There are 13 crystals that contain scandium to choose from, and the aim is an elastic constant C13 of 29.9 GPa, within 3.0 GPa. Each candidate's elastic constant C13 is computed separately at the PET-MAD-S 1.6 level in UPET 0.3.1.

Previous calculations provide the volume per atom for all of the candidates. These values are given below.

| candidate | structure | volume per atom (Å³) |
|---|---|---|
| ScZn2S3F | P-6m2 | 15.62 |
| CaScAgN2 | R3m | 14.91 |
| Sc3In2N5 | R-3m | 11.78 |
| Sc5GeTe4 | I4/m | 24.66 |
| Sc2InN3 | P-3m1 | 11.69 |
| Sc2Al2InN5 | R-3m | 10.31 |
| Li3ScCl4F2 | I4/mmm | 25.13 |
| YSc2P3 | P4/mmm | 20.30 |
| Sc2GaN3 | P3m1 | 13.33 |
| NaScAg2As2 | P-62m | 19.77 |
| Lu2ScAl9 | P-3m1 | 17.98 |
| NaSc2AgTe3Se | P4/mmm | 25.70 |
| ScAl2InN4 | R3m | 10.09 |

In earlier results for crystals that contain scandium, the volumes per atom and elastic constants C13 have mostly moved in opposite directions, a larger volume per atom usually meaning a lower elastic constant C13. The selection follows this pattern.

The calculation for Sc5GeTe4, the first candidate, yields 24.6 GPa.

Being too low, the result points towards a smaller volume per atom. The choice falls on YSc2P3 (20.30 Å³), which gives 28.4 GPa.

This is the crystal that was sought, and the search ends after two runs.